## A search through crystals of three elements for a given minimum direct gap

Which of 13 crystals of three elements has a minimum direct gap of 3.779 eV, within 0.100 eV? We calculate the minimum direct gap for one candidate at a time. Each run uses PBEsol in Quantum ESPRESSO 7.5. Structure relaxation was done separately, with PBE.

The mean atomic mass is already known for each candidate. The table lists it.

| candidate | structure | mean atomic mass (u) |
|---|---|---|
| HfTiO4 | P-42_1m | 48.39 |
| Cs3PBr6 | Fm-3m | 90.91 |
| AlGa4As5 | R3m | 68.05 |
| SiGeO4 | P2_1/c | 27.45 |
| Hf3SnO8 | C2/m | 65.18 |
| Al4SbAs3 | R3m | 56.81 |
| Ru4Si3Ge | R3 | 70.15 |
| ScInO3 | R-3c | 41.55 |
| ScGaO3 | C2/m | 32.54 |
| GaAlSb2 | P-4m2 | 85.06 |
| Al4SbAs3 | Amm2 | 56.81 |
| Al5GaN6 | Cm | 24.06 |
| Na2CO3 | C2/m | 17.66 |

Earlier data on crystals of three elements help here. In these, the minimum direct gap is mostly smaller where the mean atomic mass is higher. This tells us which candidate to try. The first candidate is ScInO3. Its minimum direct gap comes out as 1.811 eV. This is too low. So we pick a crystal with a lower mean atomic mass: Na2CO3, with 17.66 u. It gives 3.783 eV. This crystal meets the tolerance. The search ends after two runs.